Locating a crystal with a specified formation energy among crystals that contain silicon

Target: a formation energy of -0.83 eV/atom, within 0.10 eV/atom, among 12 crystals that contain silicon. Candidates are calculated sequentially with PBE+U in VASP 6.6.1. For reference, the table below lists the volume per atom of every candidate, taken from earlier calculations.

```
candidate    structure  volume per atom (Å³)
MgFe3Si2O8        C2/m                  11.2
Eu2Pd3IrSi4       C222                  18.2
LaMnSi2O7         Cmme                  11.9
K2CoSiO4            Pc                  15.4
Gd3Al3SiB2    P6_3/mmc                  18.6
Gd2Si2O7          C2/m                  13.8
K2CoSi2O6       C222_1                  15.0
EuSi2Ge4          Cmcm                  21.6
KFeSiO4         Pna2_1                  16.1
Eu2AlSi           C2/c                  27.6
GdCo2SiC          Cmcm                  13.3
Gd2Ga6AuSi4       R-3m                  20.6
```

In earlier results for crystals that contain silicon, crystals whose volume per atom is larger mostly have a formation energy that is higher as well. This trend steers the search.

The first candidate is K2CoSi2O6, with a calculated formation energy of -2.65 eV/atom. Since the value is too low, Gd2Ga6AuSi4 is tried next because of its larger volume per atom of 20.6 Å³. Its result is -0.27 eV/atom. Linear estimate for the volume per atom at the target: about 19.3 Å³. Nearest remaining candidate: Gd3Al3SiB2, at 18.6 Å³, giving -0.36 eV/atom. As the value exceeds the target, a crystal with a smaller volume per atom is chosen next. This is Eu2Pd3IrSi4, at 18.2 Å³, and the result is -0.78 eV/atom. With this result inside the tolerance, the crystal sought has been found.